The question: which of 9 crystals of three elements has an effective electron mass of 3.4 mₑ, within 0.1 mₑ? We calculate the effective electron mass with v2-sregTM in VASP 6.6.1, one candidate at a time. The crystal structures had been relaxed beforehand, using HSE06.

For reference, these are the band gaps of the candidates from earlier calculations.

| candidate | structure | band gap (eV) |
|---|---|---|
| CaCu2S2 | P-3m1 | 1.267 |
| CaSi2O5 | C2/c | 5.196 |
| CaCu2Te2 | P-3m1 | 1.181 |
| CaSn2O5 | C2/c | 1.907 |
| CaPb2O5 | C2/c | 0.639 |
| CaCu2Se2 | P-3m1 | 0.902 |
| TiSiO4 | F-43m | 4.383 |
| Ga2In3P5 | I-4m2 | 1.170 |
| Y2C3N6 | C2/m | 2.448 |

Among crystals of three elements, a larger band gap mostly goes with a larger effective electron mass, according to earlier results. That helps us pick the next candidate.

1. Starting with CaSn2O5, we get 0.3 mₑ.
2. Below the target, so we choose TiSiO4, whose band gap of 4.383 eV is larger, and obtain 3.5 mₑ.

This crystal meets the target, and we stop after two runs.